We look for the biaxial strain in its plane that brings the band gap of SnO (single layer) to 2.75 eV. A deviation of 0.02 eV is allowed. The method is PBE, in Quantum ESPRESSO 7.5. The available settings are -2, -1, 0, +1 and +2 %, and no others.

First run: -1 %. Result: 3.05 eV. Too high, and one run gives no direction. A second run follows at 0 %. It gives 3.02 eV.

The last step helped, but more is needed. So the next run is at +1 %. It gives 2.90 eV. Draw a straight line through the last two results. It meets the target near +2.2 %. So the next run is at +2 %, which gives 2.74 eV. This meets the target. At +2 % the value is 2.74 eV.

The table below lists all runs in the order in which they were made.

```
strain (%)	band gap (eV)
-1	3.05
0	3.02
1	2.90
2	2.74
```